Goal: a volume per atom of 17.77 Å³ ± 0.06 Å³ for NbAs (I4_1md), by varying the biaxial strain in the (110) plane. Calculations: SCAN, VASP 6.6.1. The search is restricted to the settings -2, -1, 0, +1 and +2 %.

First, at 0 %, the result is 17.49 Å³.
The value is too low. Since stretching a crystal usually gives it more volume, the next setting is +2 %, which gives 18.05 Å³.
A straight line through the last two runs reaches the target near +1.0 %. The nearest available setting, +1 %, gives 17.77 Å³.
This is within the tolerance of the target, so the search ends.